This memo records a search for the strain along [110] under uniaxial stress at which CdCu2SiTe4 (I-42m) reaches a minimum direct gap of 0.325 eV, give or take 0.006 eV. All runs use PBEsol in Quantum ESPRESSO. For this check, calculations are possible at 0, +0.8, +1.6 and +2.4 % only, and I cannot add intermediate settings.

The first run, at 0 %, gives 0.358 eV. The first run was at the end of the setting range, and its value was too high. With only one direction left, I moved to +0.8 %, which gave 0.324 eV.

This is close enough to the target of 0.325 eV, and the search ends after two runs. By interpolation, the setting for exactly 0.325 eV is close to +0.776 %.